Which of the crystals that contain tellurium reaches the wanted shear modulus

Among 9 crystals that contain tellurium, the one with a shear modulus of 7.06 GPa, within 0.30 GPa, was sought by calculating one candidate after another with SevenNet-l3i5 in SevenNet 0.13.0. Previous calculations supply the formation energy for all candidates, listed in the table that follows.

```
candidate            formation energy (eV/atom)
Cu2HgSnTe4 (Ama2)                       -0.1561
Zn2Cd2Te2SeS (Amm2)                     -0.5451
MgZn7Te8 (Pm)                           -0.5217
ZrCrAgTe4 (P2/m)                        -0.4233
La2TeSO2 (C2/m)                         -2.5424
ZnCu2GeTe4 (Aem2)                       -0.1689
Sn2Te5 (C2/m)                           -0.1153
Ga2CuAgTe2S2 (C2)                       -0.3690
LaTe (rock salt)                        -1.5959
```

Since earlier results for crystals that contain tellurium mostly pair a higher formation energy with a lower shear modulus, candidates were chosen with this in mind.

The first candidate is La2TeSO2, whose shear modulus comes out as 29.79 GPa.

To bring the value down, the search moves to a higher formation energy and takes Cu2HgSnTe4 (-0.1561 eV/atom), which gives 13.89 GPa.

Being too high, the result leads to Sn2Te5, a candidate with a higher formation energy of -0.1153 eV/atom. Its calculation gives 7.05 GPa.

This is the crystal the search was looking for, so no further candidates were examined.